Calculations with PET-OMat-S in UPET 0.3.1 are used to determine the biaxial strain in the (0001) plane at which MnFeCo4Ni2 (P3m1) has a density of 8.99 g/cm³, within 0.03 g/cm³. Because the runs were restricted to -2, -1, 0, +1 and +2 %, intermediate settings are not considered here.

Starting at +1 %, the calculation returns 8.70 g/cm³. It is known that stretching a crystal usually lowers its density. With the current value too low, the search therefore continues at 0 %, where the result is 8.83 g/cm³. Drawing a straight line through the two most recent results puts the target near -1.2 %. The closest setting that can be used, -1 %, yields 8.98 g/cm³. The result is close enough to the target value of 8.99 g/cm³, so the search ends after three runs.